# Finding a target effective hole mass among single layers

We search 8 single layers for an effective hole mass of 3.93 mₑ within 0.10 mₑ, running rSCAN in GPAW on one candidate after another. Before these runs, r2SCAN relaxes each crystal structure.

The table below lists the band gap of each candidate from earlier calculations.

\begin{tabular}{lr}
\hline
candidate & band gap (eV) \\
\hline
Zr3TeSeS4 & 1.0 \\
InS & 2.2 \\
InI3 & 2.2 \\
HfSn3S8 & 1.2 \\
TiSn3S8 & 0.8 \\
Ge3TeSeS4 & 0.4 \\
In4SeS3 & 2.1 \\
Hf3TeSeS4 & 1.1 \\
\hline
\end{tabular}

Earlier results for single layers show that a larger band gap mostly goes with a larger effective hole mass. This guides the choice of the next candidate.

The first candidate is HfSn3S8, with an effective hole mass of 0.38 mₑ.

That is too low, so the next candidate has a larger band gap: InS, at 2.2 eV. It gives 3.98 mₑ.

That result matches the target within the tolerance, and this crystal is the one the search looks for.